Setting the minimum direct gap of MoTeSe (P-6m2) through the biaxial strain in the (0001) plane

The minimum direct gap of MoTeSe (P-6m2) should reach 0.445 eV, within 0.030 eV. The biaxial strain in the (0001) plane needed for this is found from GLLB-SC calculations in GPAW. The geometries used here had been relaxed with rev-vdW-DF2. Calculations are available only at the following settings: -2.4, -1.2, 0, +1.2 and +2.4 %.

The run at 0 % comes first and gives 0.729 eV.

A second run is needed to find the direction, since the value is too high. At +2.4 % it gives 0.431 eV. The value falls inside the tolerance around the target, 0.445 eV, and the search ends.